The aim here is to find the biaxial strain in the (0001) plane at which AlGaBAs3 (P3m1) has a density of 4.49 g/cm³, give or take 0.01 g/cm³, using calculations with SevenNet-0 in SevenNet. Only certain settings are open to the calculations here, namely -0.8, 0, +0.8 and +1.6 %.

The first run, at +0.8 %, gives 4.55 g/cm³.
Because stretching a crystal usually lowers its density, a value that is too high points towards +1.6 %. Running that setting yields 4.49 g/cm³.
This falls within the tolerance of the target, and the search ends after two runs.